## Among crystals that contain aluminium, a crystal with the wanted formation energy

The question for this entry: which of 12 crystals that contain aluminium has a formation energy of −3.132 eV/atom, within 0.100 eV/atom? We calculate the formation energy with PBE in VASP 6.6.1, one candidate at a time. Before starting, it helps to have the mean nearest-neighbour distance of each candidate at hand. These values come from earlier calculations:

| candidate | mean nearest-neighbour distance (Å) |
|---|---|
| Al3Cu (I4/mmm) | 2.7803 |
| Sc2AlBiO6 (R3) | 2.0211 |
| ScAlO3 (R-3c) | 1.9302 |
| Al2CO (P-6m2) | 2.0055 |
| TiTaAl4 (F222) | 2.7426 |
| AlB3As2P2 (R3m) | 2.0564 |
| Ti2AlN3 (P6_3mc) | 1.9454 |
| Al3Ga2BSb6 (P3m1) | 2.5917 |
| Al2Ga7InAs10 (Pm) | 2.4889 |
| AlGaS3 (R3c) | 2.3981 |
| TiTaAl5Co (P4/mmm) | 2.6872 |
| Al3Ga3Sb4As2 (Pm) | 2.5871 |

Earlier results for crystals that contain aluminium show that those with a larger mean nearest-neighbour distance mostly have a higher formation energy. We use this to guide the choice among the candidates.

We begin with TiTaAl4 and obtain −0.133 eV/atom.

Above target, so we go to ScAlO3, whose mean nearest-neighbour distance is smaller at 1.9302 Å. Result: −3.176 eV/atom.

That is close enough to −3.132 eV/atom, and this crystal is the one we were after.